We are given 13 crystals of space group I-4m2 that contain silicon and need one with a formation energy of -0.554 eV/atom, to within 0.100 eV/atom. Candidates are calculated one by one using PBEsol in SIESTA 5.4.2. The volume per atom of each candidate is known from earlier calculations and is listed in the table below.

| candidate | volume per atom (Å³) |
|---|---|
| Si3GeC2 | 13.3 |
| TaSi2C3 | 11.7 |
| TaWMo2Si8 | 13.6 |
| GaSi | 16.7 |
| SiGe4 | 22.7 |
| InSi | 21.0 |
| BaMgSi3 | 21.9 |
| TiWMo2Si8 | 13.5 |
| SiPb | 24.0 |
| ZrHfSi2O8 | 10.8 |
| TaSi | 16.5 |
| Si4Ge5Sn | 23.1 |
| ScTaSi2O8 | 10.3 |

Among crystals of space group I-4m2 that contain silicon, earlier results show that the formation energy is mostly higher where the volume per atom is larger. This rule guides the search.

1. Starting with ZrHfSi2O8, the calculation gives a formation energy of -3.342 eV/atom.
2. To bring the value up, the next candidate has a larger volume per atom: BaMgSi3 (21.9 Å³). It returns -0.271 eV/atom.
3. A straight line through the last two results puts the target at a volume per atom of about 20.9 Å³. Of the remaining candidates, InSi (21.0 Å³) comes nearest and gives 0.355 eV/atom.
4. For InSi, the outcome runs against the tendency, so volume per atom does not account for everything. The search goes on. To bring the result down, the search picks a crystal with a smaller volume per atom: TaSi (16.5 Å³). It gives 0.083 eV/atom.
5. To bring the result down, the search picks a crystal with a smaller volume per atom: TaWMo2Si8 (13.6 Å³). It gives -0.534 eV/atom.

This is the crystal we were looking for, so the search ends.